Among 13 films with (110) faces, we look for a surface energy of 1.13 J/m². A deviation of up to 0.04 J/m² is accepted. Candidates are calculated one by one with r2SCAN+D4, using the unnamed plane-wave code.

From earlier calculations, the mean nearest-neighbour distance of each candidate is known:

```
candidate     crystal structure    film  mean nearest-neighbour distance (Å)
Mg3ZnO4(110)             P4/mmm   8.5 Å                                 2.09
BeTe(110)           zinc blende   9.9 Å                                 2.40
CdSiBi2(110)              I-42d  11.5 Å                                 2.72
MgF2(110)                rutile  13.1 Å                                 1.95
ZnCdO2(110)              P4/mmm   6.8 Å                                 2.16
BP(110)             zinc blende   6.4 Å                                 1.91
GaSb(110)           zinc blende   6.6 Å                                 2.64
ZnTe(110)           zinc blende   6.6 Å                                 2.59
Cu2SiS3(110)             Cmc2_1  10.9 Å                                 2.15
MgZnO2(110)              P4/mmm   8.5 Å                                 2.10
Cd2SeS(110)               I-42d   8.4 Å                                 2.52
ThSiO4(110)            I4_1/amd  10.1 Å                                 1.75
In(110)                     fcc   9.8 Å                                 3.21
```

For films with (110) faces, a larger mean nearest-neighbour distance mostly means a lower surface energy. We use this to choose the next candidate. The search begins with Cu2SiS3(110), which gives 0.60 J/m². The result is below the target. Next: a crystal with a smaller mean nearest-neighbour distance, namely ThSiO4(110) (1.75 Å). Result: 1.39 J/m². From a straight line through the two most recent points, a mean nearest-neighbour distance of about 1.88 Å is expected to meet the target. Among those left, BP(110) (1.91 Å) is nearest, and its result is 2.30 J/m². For BP(110), the value moved the wrong way. The mean nearest-neighbour distance alone does not decide the result. We continue. Since the result is too high, we choose a crystal with a larger mean nearest-neighbour distance. This is MgZnO2(110), at 2.10 Å. Its result is 1.10 J/m². So this is the crystal we were looking for.